# Screening of crystals that contain arsenic by effective hole mass

To identify which of 12 crystals that contain arsenic had an effective hole mass of 0.16 mₑ within 0.01 mₑ, the candidates were calculated individually with PBEsol in Quantum ESPRESSO 7.5. The table below gives the minimum direct gap of every candidate, as known from previous calculations.

```
candidate      structure  minimum direct gap (eV)
Al3Ga2As2P3           Cm                      1.7
AlGa2As3           I-4m2                      0.8
GaInAsP            P-4m2                      0.3
SiGeAs2O              Cc                      1.0
Mg3As2             P-3m1                      0.9
ZnSiAsP               Cc                      1.0
ScGaAsN             P3m1                      1.3
Ga5As3P2              Cm                      0.9
B3AsP2              Pmm2                      1.2
BAs          zinc blende                      3.3
Al2GaAs3            P3m1                      1.1
ZnSiSbAs      I2_12_12_1                      0.3
```

In earlier results for crystals that contain arsenic, crystals whose minimum direct gap was larger mostly also had a larger effective hole mass. Candidates were chosen with this in mind.

The first candidate was SiGeAs2O, whose effective hole mass came out as 0.51 mₑ. As the value exceeded the target, the next candidate was GaInAsP, whose minimum direct gap was smaller at 0.3 eV. The result was 0.07 mₑ. To raise the result, a candidate with a larger minimum direct gap was selected, namely Mg3As2 (0.9 eV). It gave 0.16 mₑ. With this result the search was complete, as the crystal met the target.